Matching a chosen maximum zone-centre phonon frequency without LO shift within crystals of space group P3m1

Aim: among 11 crystals of space group P3m1, find one with a maximum zone-centre phonon frequency without LO shift of 239.01 cm⁻¹, within 20.00 cm⁻¹. Candidates are calculated one by one with r2SCAN in the unnamed plane-wave code.

Earlier calculations give the mean nearest-neighbour distance of each candidate, as listed below.

```
candidate    mean nearest-neighbour distance (Å)
In6SbP5                                   2.5814
InAgAuSn                                  2.8258
AlInSbP                                   2.5636
Al5InSb6                                  2.6898
SrCeO3                                    2.2928
YGa2N3                                    1.9922
CuAgRu                                    2.6257
VMoC                                      2.0502
TaVSi                                     2.4727
Al3Ga3Sb5As                               2.6076
Zn8Se3S5                                  2.3582
```

In earlier results for crystals of space group P3m1, the maximum zone-centre phonon frequency without LO shift was mostly lower where the mean nearest-neighbour distance was larger. This rule, limited to crystals of space group P3m1, informs the selection.

In6SbP5 is calculated first and gives 328.91 cm⁻¹. Too high. The next candidate should have a larger mean nearest-neighbour distance, so CuAgRu (2.6257 Å) is tried. It gives 227.54 cm⁻¹. Having found the crystal that meets the target, the search stops after two runs.